The question here is at which strain along [11-20] under uniaxial stress the volume per atom of SiGe3 (P3m1) reaches 22.081 Å³, to within 0.020 Å³. We answer it with Tersoff calculations in LAMMPS. Keep in mind that the search is limited to the settings 0, +1.2, +2.4 and +3.6 %, because runs can only be carried out at these.

Our first calculation is at 0 %. The result is 21.934 Å³. The result so far is too low. Since stretching a crystal usually gives it more volume, the next setting should lie on the side that corrects this, so we ran +1.2 %, which gave 22.093 Å³.

The value is within the tolerance, which completes the search after two runs. Interpolated between the runs we have, a value of exactly 22.081 Å³ lies at about +1.11 %.